Setting the density of AlCo (CsCl type) by means of pressure

The target is a density of 6.48 g/cm³ for AlCo (CsCl type), with a tolerance of 0.01 g/cm³. The setting varied is the pressure. Each run uses PBEsol in SIESTA 5.4.2. Calculations are available only at 0, 3, 6 and 9 GPa.

The starting point is 0 GPa. There the value is 6.29 g/cm³. A result that is too low calls for a change of setting. The change is chosen because pressure raises the density. 6 GPa is taken next. It yields 6.47 g/cm³. This value is close enough to the target. The search is complete.